The task is to find, among 10 crystals of space group Cm, one with a band gap within 0.1 eV of 1.2 eV. Each candidate requires a separate HSEsol calculation in the unnamed plane-wave code. Structures: relaxed with PBEsol prior to these calculations. Known mean atomic mass of the candidates:

| candidate | mean atomic mass (u) |
|---|---|
| Mg2Zn3CdO6 | 37.76 |
| Mg3HgTeS3 | 62.16 |
| GaInO3 | 46.51 |
| AlGa2BN4 | 29.16 |
| AlIn4Sb2P3 | 82.27 |
| Al4SbAs2P | 51.31 |
| ZrHf2Pb3O9 | 80.92 |
| Al2InSb2As | 81.20 |
| Sc2SiGeO7 | 27.51 |
| ScIn2BN4 | 42.68 |

Among crystals of space group Cm, a higher mean atomic mass has in earlier results mostly gone with a smaller band gap. The choice of candidates follows this rule.

Run 1: Mg3HgTeS3, 1.7 eV. The value is above the target, which calls for a higher mean atomic mass. Al2InSb2As, at 81.20 u, gives 1.2 eV. The tolerance is met, and this crystal is the one looked for. The search took two runs.